### Selection by bulk modulus among crystals that contain bismuth

The 12 crystals that contain bismuth are searched for a bulk modulus of 66.23 GPa, within 3.00 GPa, by calculating one candidate at a time with PBE in VASP 6.6.1.

The formation energy of each candidate is known from earlier calculations:

\begin{tabular}{lrr}
\hline
candidate & structure & formation energy (eV/atom) \\
\hline
Li4MgBi3 & I4/mmm & -0.3357 \\
Ga3BiP2 & I-4m2 & -0.1740 \\
LaBi & NiAs type & -0.9367 \\
BaMg2Bi2 & P-3m1 & -0.6228 \\
RbLi6BiO6 & R-3m & -1.7087 \\
NaBiF4 & R-3m & -2.5293 \\
K2AgBi & Cmcm & -0.3437 \\
AlInBi2 & P3m1 & 0.0611 \\
Ba2BiSbO6 & Fm-3m & -2.0274 \\
Li2AgBi & Cmcm & -0.3423 \\
LiBiO3 & R-3c & -1.2061 \\
NaBiSeS & R3m & -0.7405 \\
\hline
\end{tabular}

For crystals that contain bismuth, earlier results link a higher formation energy mostly to a lower bulk modulus. The search uses this to choose candidates. Starting with Ba2BiSbO6 gives 118.96 GPa. Too high, hence a higher formation energy. NaBiSeS, at −0.7405 eV/atom, gives 37.32 GPa. A straight line through the last two points calls for a formation energy of about −1.1962 eV/atom. LiBiO3, whose formation energy is −1.2061 eV/atom, comes nearest and gives 105.67 GPa. The last two results, joined by a straight line, reach the target at a formation energy of about −0.9374 eV/atom. Of the remaining crystals, LaBi with −0.9367 eV/atom is closest. It gives 45.22 GPa. Search ended without a match after four runs. From the results and the search rule, the wanted crystal should have a formation energy between −1.2061 eV/atom and −0.9367 eV/atom, but no untried candidate falls in that range. Closest result: LaBi, at 45.22 GPa.